At which pressure does the lattice parameter b of Al4Ni2W3 (C222) reach 8.0081 Å, within 0.0060 Å? Answered by PBEsol calculations in GPAW 26.7.0. Only 0, 2.5, 5 and 7.5 GPa are available as settings.

At 0 GPa the result is 8.0532 Å. Value too high. Because pressure usually shortens the lattice parameters, the search moves to 5 GPa. Result: 7.9891 Å. A straight line through the last two runs reaches the target near 3.5 GPa. The nearest available setting is 2.5 GPa, which gives 8.0190 Å. The search ends with no setting in tolerance. The results for the neighbouring settings 2.5 GPa and 5 GPa bracket the target of 8.0081 Å. 2.5 GPa comes closest, at 8.0190 Å. Interpolating linearly between them gives about 3.4 GPa.